The question to be answered is at which share of Sn replaced by Pb the mean nearest-neighbour distance of SiGeSn2 (Pmm2) reaches 2.570 Å, within 0.002 Å. It is answered by calculations with PET-OMAD-S in UPET. Calculations can be carried out at the following settings only: 0, 25, 50 and 100 %.

First, the calculation is carried out at 100 %. The result is 2.576 Å.

The first run is made at an extreme setting and yields a value that is too high. The remaining settings all lie on one side of it, so 50 % is chosen next. The result is 2.569 Å. Since this lies within the tolerance, no further run is needed.